We want to know at which thickness of a film with (11-20) faces the ionisation energy of Zn2SeS (P3m1) comes to 5.90 eV, give or take 0.01 eV. The calculations were done with PBE in GPAW 26.7.0. I should say that runs are possible at 3.9, 5.9, 7.9 and 9.9 Å and at nothing in between.

The first run, at 3.9 Å, gave 6.16 eV.

Next comes 5.9 Å, with a result of 6.07 eV. The reason for this choice is that the first run, at an end of the available settings, gave a value that was too high, which leaves only one side open.

That step went the right way but not far enough, so the next run was at 9.9 Å, further on. It gave 5.90 eV.

This result is close enough to 5.90 eV, so no further runs are needed. The search took three runs in total.